The biaxial strain in the (001) plane at which MgHgS2 (P-4m2) reaches a target strain normal to the plane

The aim of this experiment is to find the biaxial strain in the (001) plane at which MgHgS2 (P-4m2) has a strain normal to the plane of 1.3 %, with a tolerance of 0.3 %. The runs use PET-OMat-S in UPET 0.3.1. The possible settings for a run are limited to -2, -1, +1 and +2 %, so the answer has to be found among these values.

A first calculation at -2 % returns 2.8 %.

The value so far is too high. Since a crystal that is stretched in a plane usually gets thinner across it, the next run moves to -1 %, which gives 1.4 %. This value satisfies the tolerance, so the protocol stops at this point.